# Which share of Al replaced by Ga brings the density of AlN (rock salt) to a set value?

At which share of Al replaced by Ga does the density of AlN (rock salt) reach 7.28 g/cm³, within 0.20 g/cm³? You answer this with CHGNet 0.3.0+D3(BJ) calculations in the chgnet package. You can run the calculation only at 0, 25, 50, 75 and 100 %.

The search begins at 75 %, which gives 6.54 g/cm³. The result falls short of the target. A second run at 100 % shows the direction and gives 7.28 g/cm³. The value is within the tolerance, and the search ends after two runs.